## Matching a target longitudinal speed of sound within crystals of space group P4mm

This report follows a search among 11 crystals of space group P4mm. The target is a longitudinal speed of sound of 6.5 km/s within 0.1 km/s, and we calculate each candidate with MACE-MPA-0 in MACE. The following table gives the known mean atomic mass for each candidate.

| candidate | mean atomic mass (u) |
|---|---|
| AlCdCoRu | 74.8 |
| Al2CoNi3 | 48.2 |
| Al3NiPtRu | 72.6 |
| LaY7H8O8 | 37.4 |
| CsRbICl | 95.2 |
| Mn2Fe3Ni4Pt | 70.7 |
| FeNi4Cu2Pt | 76.6 |
| FeCoNi2 | 58.0 |
| Mn6ZnHgCN | 62.2 |
| Al3NiIrRu | 72.2 |
| MnNi9PtRu | 73.3 |

The search relies on earlier results for crystals of space group P4mm, in which a higher mean atomic mass mostly comes with a lower longitudinal speed of sound.

The first candidate is FeCoNi2, and its longitudinal speed of sound comes out at 5.8 km/s. We are below the target and move to a lower mean atomic mass: Al2CoNi3, at 48.2 u, yields 5.8 km/s. Too low. We therefore turn to LaY7H8O8, whose mean atomic mass is lower at 37.4 u, and obtain 6.5 km/s. This is the crystal in question, and the search ends after three runs.